Screening crystals of space group P-4m2 for a target isotopically pure lattice thermal conductivity at 300 K

Among 12 crystals of space group P-4m2, one is wanted with an isotopically pure lattice thermal conductivity at 300 K of 346 W/(m K), give or take 3 W/(m K). The isotopically pure lattice thermal conductivity at 300 K comes from PBEsol calculations in VASP 6.6.1, run for one candidate at a time. The Debye temperature of each candidate comes from earlier calculations and is collected in the following table.

\begin{tabular}{lr}
\hline
candidate & elastic Debye temperature (K) \\
\hline
Li2Zn2AsP & 439.50 \\
Zn2TeSe & 241.37 \\
ZnBeSe2 & 341.44 \\
ScAlN2 & 601.16 \\
Ga2SbP & 317.89 \\
Be4Te3Se & 352.46 \\
Cd2TeS & 179.68 \\
In3AsP2 & 273.89 \\
GeSiC2 & 881.05 \\
Al3InP4 & 438.64 \\
Cd3HgS4 & 201.86 \\
MgZnO2 & 462.92 \\
\hline
\end{tabular}

As a guide, earlier results show that crystals of space group P-4m2 with a higher Debye temperature mostly have a higher isotopically pure lattice thermal conductivity at 300 K. The first crystal calculated is Cd3HgS4. Its isotopically pure lattice thermal conductivity at 300 K is 3 W/(m K). To bring the value up, a crystal with a higher Debye temperature is needed. GeSiC2, with a Debye temperature of 881.05 K, gives 344 W/(m K). That matches 346 W/(m K) within the tolerance, so this crystal is the one sought, found after two runs.